We want the pressure at which Ag (fcc) has an entropy at 298 K of 39.8 J/(K·mol of atoms), to within 0.2 J/(K·mol of atoms). To find it we run PBEsol in Quantum ESPRESSO at several settings. Only 0, 3, 6 and 9 GPa are available as settings for a run.

Our first setting is 0 GPa. It gives 41.2 J/(K·mol of atoms). The first run sat at one end of the available range and came out too high, so only settings on one side remain. The next run uses 6 GPa and gives 38.6 J/(K·mol of atoms). The linear estimate from the two latest results is about 3.2 GPa. At 3 GPa, the nearest available setting, the result is 39.8 J/(K·mol of atoms). This is close enough to the target of 39.8 J/(K·mol of atoms), and the search stops after three runs.